**Biaxial strain in the (001) plane and the longitudinal speed of sound of GaAlN2 (P4/mmm)**

At which biaxial strain in the (001) plane does the longitudinal speed of sound of GaAlN2 (P4/mmm) come to 9.389 km/s, within 0.040 km/s? I used PBEsol calculations in Quantum ESPRESSO to find out. The answer has to come from runs at -2.4, -1.2, 0, +1.2 and +2.4 %, as I cannot run at any other setting.

The first run, at +1.2 %, gives 9.032 km/s. This is below the target. To learn which way to go, I made a second run at +2.4 % and obtained 8.817 km/s. Taking the last two runs and joining them by a straight line gives about −0.8 % for the target. Running −1.2 %, the closest available, gives 9.392 km/s. With this result the search is finished, after three runs in total.